The search varies the pressure until the minimum direct gap of ScH4NF4 (I4/mcm) matches 6.196 eV within 0.007 eV, using PBE+D3(BJ) in VASP. Runs are possible at 0, 2, 4 and 6 GPa only.

The initial setting is 0 GPa, and the result is 6.048 eV.

The first result, from a setting at the end of the range, lies below the target. The remaining settings all lie on one side, and the search picks 4 GPa from them. This run returns 6.175 eV.

The last step moved the right way but not far enough, so the next run goes further, to 6 GPa. It gives 6.193 eV.

This meets the target of 6.196 eV within the tolerance, so no further run follows.